**Screening crystals of space group P2/c for a given value of band gap**

Among 9 crystals of space group P2/c, the aim is to find a crystal with a band gap of 3.106 eV, within 0.200 eV. The calculations use PBE in Quantum ESPRESSO 7.5 and treat one candidate at a time.

Earlier calculations give the following volume per atom for each of the candidates.

| candidate | volume per atom (Å³) |
|---|---|
| ZrTiO4 | 13.1 |
| ZnWO4 | 11.4 |
| LaTaO4 | 14.0 |
| Ti4CN | 13.1 |
| YTaO4 | 12.6 |
| SiSn | 22.1 |
| Hf4CN | 16.2 |
| ScTaO4 | 11.9 |
| YNbO4 | 12.5 |

Since earlier results for crystals of space group P2/c show that those with a larger volume per atom mostly have a smaller band gap, the volume per atom of each candidate offered a guide to where its band gap would lie.

ScTaO4 is calculated first. Its band gap is 4.062 eV. This is too high, so a crystal with a larger volume per atom is next: LaTaO4, whose volume per atom is 14.0 Å³. It gives 3.976 eV. With the value too high, a candidate with a larger volume per atom follows. Hf4CN, whose volume per atom is 16.2 Å³, gives 0.000 eV. Taken together, the results so far and the rule that guided the search place the volume per atom of the wanted crystal between 14.0 Å³ and 16.2 Å³. None of the candidates still untried falls within that interval, so the search ends here after three runs. The closest result was that of LaTaO4, at 3.976 eV.